Search of crystals of three elements for a target formation energy

The search covers 15 crystals of three elements. Target: a formation energy of -0.776 eV/atom, tolerance 0.080 eV/atom. Each candidate is calculated separately with PBE in the unnamed plane-wave code.

Known volumes per atom of the candidates, from earlier calculations, are as follows.

| candidate | structure | volume per atom (Å³) |
|---|---|---|
| Zr2SnC | P6_3/mmc | 18.16 |
| Hf4CdPd | C2/m | 20.80 |
| Ga6Si2B | P-62m | 16.50 |
| Al3SbAs2 | Pm | 25.57 |
| Ga3InSb4 | Cm | 31.57 |
| CdPb2Cl6 | I4/mmm | 28.28 |
| ZnAgPt2 | P4/mmm | 15.59 |
| CoIrSi4 | P4/mmm | 14.17 |
| InCuO2 | P6_3/mmc | 14.23 |
| HfSeO5 | Pnma | 17.69 |
| Ta2AsP | Imm2 | 16.73 |
| LaCoO3 | cubic perovskite | 11.28 |
| NbV2O6 | P-3m1 | 9.59 |
| Ga2SbAs | Pmc2_1 | 26.76 |
| ZnCd2O3 | Imm2 | 15.20 |

Earlier results for crystals of three elements show that a larger volume per atom mostly goes with a higher formation energy. This guides the choice among crystals of three elements.

Starting with InCuO2, the calculated formation energy is -1.114 eV/atom. The last value is too low. Moving to a larger volume per atom, the next candidate is Ta2AsP, with 16.73 Å³. It gives -0.743 eV/atom. This crystal satisfies the requirement, so no further candidates are checked. Total: two runs.